At what strain along [0001] under uniaxial stress does the volume per atom of SiGeSn (P3m1) come to 26.17 Å³, within 0.04 Å³? To answer this, we carried out PBE calculations with GPAW 26.7.0. Only the settings -2.4, -1.2, 0, +1.2 and +2.4 % are accessible in these calculations.

We started at 0 %, which gives 26.58 Å³. Our value is too high. We know that stretching a crystal usually gives it more volume, so the next setting to try is -1.2 %, and it yields 26.38 Å³. Fitting a straight line to the last two points gives an estimate of about -2.5 %. The next run is at the nearest available setting, -2.4 %, and gives 26.18 Å³. That result lies within the tolerance, so the search stops after three runs.